# The pressure that gives TaNb2VO10 (Pm) a chosen lattice parameter b

The task is to find a pressure for TaNb2VO10 (Pm). At that pressure, the lattice parameter b should be 3.721 Å, within 0.004 Å. Calculations with PBEsol in VASP 6.6.1 answer this. The settings at which a calculation may be performed are restricted to 0, 4, 8 and 12 GPa.

A first calculation at 4 GPa gives 3.746 Å.

So far the result was too high. It is known that pressure usually shortens the lattice parameters. That pointed to 8 GPa as the next setting. The run gave 3.722 Å. The search ends at 8 GPa. The value there is 3.722 Å, which meets the target.